Question: which of 11 crystals that contain barium reaches a minimum direct gap of 0.81 eV, to within 0.20 eV? Candidates are run one after another with WC in Elk. All geometries were relaxed with PBEsol first, and the values here were calculated on those.

The mean atomic mass is already known for every candidate and is listed below.

| candidate | mean atomic mass (u) |
|---|---|
| BaNaF3 (cubic perovskite) | 43.5 |
| BaSrF4 (P4/nmm) | 50.2 |
| BaLiBi (P-6m2) | 117.8 |
| Ba2TiSnO6 (Fm-3m) | 53.7 |
| BaS (rock salt) | 84.7 |
| BaLiP (P-6m2) | 58.4 |
| BaSnO3 (cubic perovskite) | 60.8 |
| BaO (rock salt) | 76.7 |
| BaSrTi2O6 (Imm2) | 41.7 |
| BaLiSb (P-6m2) | 88.7 |
| BaLiAs (P-6m2) | 73.1 |

Earlier results for crystals that contain barium show that those with a higher mean atomic mass mostly have a smaller minimum direct gap. This helps decide which candidate to try next.

The first candidate is BaNaF3, with a minimum direct gap of 6.12 eV. That is too high, so next comes a crystal with a higher mean atomic mass: BaLiSb, at 88.7 u. It gives 0.59 eV. A straight line through the last two results puts the target at a mean atomic mass of about 86.9 u. Of the crystals left, BaS comes nearest (84.7 u) and gives 2.14 eV. No match this time. For the target (0.81 eV), the results and the selection rule point to a mean atomic mass somewhere between 84.7 u and 88.7 u, and none of the candidates left to try lies there. Closest so far: BaLiSb, with 0.59 eV.